### Finding the pressure that gives LuNbO4 (P-4m2) its wanted band gap

Which pressure gives LuNbO4 (P-4m2) a band gap of 1.38 eV, within 0.01 eV, is the question here, and calculations with vdW-DF2 in SIESTA 5.4.2 settle it. Before these calculations, the crystal structures had been relaxed with PBE. Only the settings 0, 5, 15 and 20 GPa enter the calculations, so the answer must come from among them.

At 0 GPa, the first calculation yields 1.43 eV. With the first run at the edge of the range and its value too high, every remaining candidate lies on one side. The search turns to 15 GPa and obtains 1.29 eV. A straight line through the last two runs reaches the target at about 5.4 GPa. The nearest available setting is 5 GPa, and it gives 1.38 eV. The value now falls within the tolerance, which ends the search after three runs.